This search looks among 10 zinc-doped crystals for one with a maximum gap near the Fermi level of 1.3 eV, within 0.2 eV. Candidates are calculated one by one with r2SCAN in VASP 6.6.1. Earlier calculations give the change in volume per atom of each candidate. The table lists these values.

| candidate | crystal structure | defect | change in volume (%) |
|---|---|---|---|
| MgMnO3 | R-3 | Zn-doped, cell of 40 atoms | 0.218 |
| Al2SiO5 | Pnma | Zn-doped, cell of 32 atoms | 2.160 |
| Al6As5P | Pm | Zn-doped, cell of 24 atoms | -0.130 |
| Al3BiSbAs | P3m1 | Zn-doped, cell of 24 atoms | -0.752 |
| LiGaO2 | Pna2_1 | Zn-doped, cell of 32 atoms | 2.476 |
| Li3AlGa2O6 | C2/m | Zn-doped, cell of 48 atoms | 2.776 |
| Ga2BiSe4 | P4/nnc | Zn-doped, cell of 28 atoms | -1.241 |
| AlGaAg2Se4 | I-4 | Zn-doped, cell of 32 atoms | -0.121 |
| Al4BAs5 | R3m | Zn-doped, cell of 30 atoms | -0.325 |
| ScAlInN3 | P3m1 | Zn-doped, cell of 36 atoms | -1.602 |

Earlier results for zinc-doped crystals show a trend. Those with a larger change in volume per atom mostly have a larger maximum gap near the Fermi level. We use this to guide the choice.

The search begins with Zn-doped Ga2BiSe4. Its maximum gap near the Fermi level is 2.1 eV. Since the value is too high, we move to a smaller change in volume per atom. The candidate is Zn-doped ScAlInN3 (-1.602 %), which gives 1.4 eV. The value fits the target within the tolerance. The search ends after two runs.